# Screening films with (10-11) faces for a set surface energy

Here we ask which of 9 films with (10-11) faces comes within 0.06 J/m² of a surface energy of 0.97 J/m². Calculations with PBEsol in SIESTA are run for one candidate after another.

From earlier calculations, we already know the mean nearest-neighbour distance of each candidate. The table below lists these values.

```
candidate           crystal structure    film  mean nearest-neighbour distance (Å)
Sc(10-11)                         hcp   5.0 Å                                 3.02
SrIn2(10-11)                 P6_3/mmc   7.6 Å                                 3.11
GeSb2Te2Se2(10-11)               R-3m   3.5 Å                                 2.78
La2O3(10-11)                    P-3m1  11.8 Å                                 2.29
Re(10-11)                    P6_3/mmc   8.7 Å                                 2.64
Ag4Te3(10-11)                    R-3m   7.2 Å                                 2.74
HfCu2P2(10-11)                  P-3m1   8.6 Å                                 2.33
Ag2Au(10-11)                CdI2 type  12.0 Å                                 2.85
LiAg3(10-11)                 P6_3/mmc  10.1 Å                                 2.74
```

Earlier results for films with (10-11) faces show that those with a larger mean nearest-neighbour distance mostly have a lower surface energy. We use this to guide the choice among the candidates.

1. The search opens with La2O3(10-11), whose calculated surface energy is 1.47 J/m².
2. That is too high, so next we take a crystal with a larger mean nearest-neighbour distance: HfCu2P2(10-11), whose mean nearest-neighbour distance is 2.33 Å. It gives 1.94 J/m².
3. The result for HfCu2P2(10-11) moved away from the target, against the rule of thumb, so mean nearest-neighbour distance is not all that matters. The search goes on. We are too high, which points to a crystal with a larger mean nearest-neighbour distance. With 2.64 Å, Re(10-11) fits, and it gives 3.87 J/m².
4. With Re(10-11) we ended up further from the target, contrary to the rule of thumb. Clearly mean nearest-neighbour distance does not decide everything, and we continue. We are too high, which points to a crystal with a larger mean nearest-neighbour distance. With 3.11 Å, SrIn2(10-11) fits, and it gives 0.93 J/m².

That makes this crystal the one we wanted, and the search is done.